### The pressure at which Si4SnC5 (P3m1) reaches a desired band gap

We look for the pressure that brings the band gap of Si4SnC5 (P3m1) to 0.911 eV, within 0.004 eV, using r2SCAN calculations in the unnamed plane-wave code. Only the settings 0, 1.5, 3 and 6 GPa are available for calculation.

We start at 0 GPa and obtain 0.954 eV. No setting lies past the first one, and that first run gives a value that is too high. The search therefore turns to the remaining side and tries 1.5 GPa, which produces 0.933 eV. A linear estimate places the target around 3.1 GPa. We take the nearest setting, 3 GPa, and obtain 0.911 eV. The run at 3 GPa, with 0.911 eV, meets the target of 0.911 eV. The search takes three runs.